Which of 9 films with (001) faces has an ionisation energy of 8.4 eV, within 0.1 eV? To find out, the ionisation energy is calculated with r2SCAN+D3(BJ) in VASP for one candidate at a time. The crystal structures had been relaxed beforehand with PBEsol. Earlier calculations give the band gap of each candidate, as listed in the following table.

```
candidate       crystal structure                     film  band gap (eV)
CaMgSi(001)                  Pnma                   16.5 Å            0.2
Mg2ZnCdO4(001)                  –  12 Å, Cd at the surface            0.8
Ba2SnO4(001)               I4/mmm                   19.9 Å            3.1
BaSeS3(001)                P2_1/m                   20.4 Å            1.3
SiO2(001)                P4_12_12                    7.0 Å            4.1
SiGeSn(001)                  C2/m         16.0 Å, H-capped            0.8
ZnBi(001)                    Pbca                    8.3 Å            0.2
MgZnO2(001)                     –  12 Å, Zn at the surface            1.7
RbCl(001)               rock salt                    9.8 Å            5.6
```

For films with (001) faces, earlier results link a larger band gap to a higher ionisation energy in most cases. The choice of the next candidate follows this rule.

The first candidate is BaSeS3(001), whose ionisation energy comes out at 5.1 eV.

Since the value falls short of the target, the search moves to SiO2(001), whose band gap of 4.1 eV is larger. Its result is 8.4 eV.

The crystal sought is therefore this one, found within the tolerance of the target after two runs.